Using MACE-MPA-0 in MACE 0.3.16, we calculate the shear modulus of 14 crystals that contain lead one by one until a value of 13.2 GPa, within 2.0 GPa, is found. Values of the formation energy are already available for all candidates from earlier calculations and are summarized in the following table.

| candidate | structure | formation energy (eV/atom) |
|---|---|---|
| BeCdSnPbAs4 | I-4 | -0.06 |
| HfNbPb2O6 | P4/mmm | -2.39 |
| SnPb5Se2S4 | Cmmm | -0.53 |
| NiAuPb4 | I422 | 0.04 |
| SnPb4Se5 | I4/mmm | -0.55 |
| SnPb2SeS2 | P3m1 | -0.50 |
| CsPbI2Cl | P4/mmm | -1.32 |
| MnCu2PbS4 | I-42m | -0.36 |
| Ba2SrPbO | P4/mmm | -1.43 |
| Zr2SnPb3O9 | Cm | -2.25 |
| TaPbO3 | cubic perovskite | -2.21 |
| Sn9Pb3O16 | C222 | -1.36 |
| BaHf2PbO6 | Pmm2 | -3.13 |
| Pb3SeS2 | Immm | -0.55 |

Among crystals that contain lead, a higher formation energy has mostly gone together with a lower shear modulus in earlier results, and the choice of candidates is guided by this. We start with Zr2SnPb3O9, which gives 48.5 GPa. With the result above the target, we continue with SnPb4Se5, whose formation energy is higher at -0.55 eV/atom. It gives 21.3 GPa. A straight line through the last two results puts the target at a formation energy of about -0.04 eV/atom. Of the crystals left, BeCdSnPbAs4 comes nearest, with -0.06 eV/atom, and gives 19.8 GPa. This is too high, so a crystal with a higher formation energy comes next: NiAuPb4, whose formation energy is 0.04 eV/atom. It gives 14.0 GPa. With this result, the crystal sought has been found, after four runs in total.